The target is a band gap of 3.915 eV, within 0.100 eV, among 10 crystals that contain sulfur. Each candidate is calculated in turn with evGW@r2SCAN, using VASP 6.6.1. Relaxed structures served as input, obtained beforehand with r2SCAN. Known values of mean atomic mass for all candidates are listed below.

| candidate | structure | mean atomic mass (u) |
|---|---|---|
| MgZnS2 | R3m | 38.5 |
| PbS | zinc blende | 119.6 |
| ZrSnS4 | P-4m2 | 56.4 |
| TiSnS4 | P-4m2 | 49.1 |
| HgPb3S4 | P-43m | 118.8 |
| Pb2SeS | R-3m | 131.4 |
| ZnS | P6_3mc | 48.7 |
| AlAuS2 | P6_3/mmc | 72.0 |
| HgPbS2 | P-4m2 | 118.0 |
| MgS | P6_3mc | 28.2 |

Earlier results for crystals that contain sulfur show that those with a higher mean atomic mass mostly have a smaller band gap. This guides the choice among the candidates.

ZrSnS4 comes first. Its band gap is 2.100 eV. With the result too low, MgS is chosen for its lower mean atomic mass of 28.2 u. It returns 5.842 eV. A straight line through the last two results puts the target at a mean atomic mass of about 42.7 u. Of the remaining candidates, MgZnS2 comes nearest (38.5 u) and gives 4.527 eV. Joining the two latest results by a straight line points to a mean atomic mass of roughly 43.3 u. ZnS, with 48.7 u, is nearest among those left and yields 3.949 eV. This crystal matches the target of 3.915 eV and is the one that was looked for. The search ends after four runs.